Exercise: at which biaxial strain in its plane does the film height of As4Te3S3 (single layer) reach 6.89 Å, within 0.03 Å? We answer this with calculations using LDA in CP2K. Calculations are available only at -3, -1.5, 0, +1.5 and +3 %.

Start with −3 %. The calculation returns 7.18 Å. Step 2. The value from the first run is too high. That run used an end setting, so all remaining settings lie on one side of it. We take 0 % next. The result is 6.73 Å. The last two runs define a straight line. On it, the target lies at roughly −1.1 %. The closest setting we can use is −1.5 %, which gives 6.90 Å. The target of 6.89 Å is reached within the tolerance. The search ends after three runs.